## Search among crystals that contain sodium for a crystal with a given band gap

Calculations with PW91 in VASP 6.6.1 were run on one candidate at a time to find which of 11 crystals that contain sodium had a band gap of 0.69 eV, within 0.10 eV. All structures used here had been relaxed beforehand with PBEsol.

For each candidate, the mean atomic mass was known beforehand:

| candidate | structure | mean atomic mass (u) |
|---|---|---|
| NaLiBi2O6 | R3 | 54.4 |
| NaSr6LiIr2O12 | R32 | 51.5 |
| Na2TaNbO6 | R-3 | 41.6 |
| NaZnSiHO4 | P2_12_12_1 | 22.7 |
| NaScZn4As4 | P2/m | 62.9 |
| KNaTa2O6 | Pmm2 | 52.0 |
| NaNbO3 | R3c | 32.8 |
| Na8Ti3SnO12 | C2 | 26.6 |
| NaTaS3 | Amm2 | 60.0 |
| Na4IrO4 | I4/m | 38.7 |
| Na2Li3F5 | I4/mmm | 16.2 |

For crystals that contain sodium, earlier results indicated that band gap mostly fell as mean atomic mass rose, with a higher mean atomic mass giving a smaller band gap. Candidates were chosen accordingly.

NaScZn4As4 was calculated first and gave 0.00 eV.

The result was below the target, so the next candidate had a lower mean atomic mass. This was NaTaS3 (60.0 u), which gave 0.00 eV.

Being too low, the value called for a crystal with a lower mean atomic mass. NaLiBi2O6, at 54.4 u, was chosen and gave 0.69 eV.

This crystal met the tolerance, and the search ended with it. In total, three runs were made.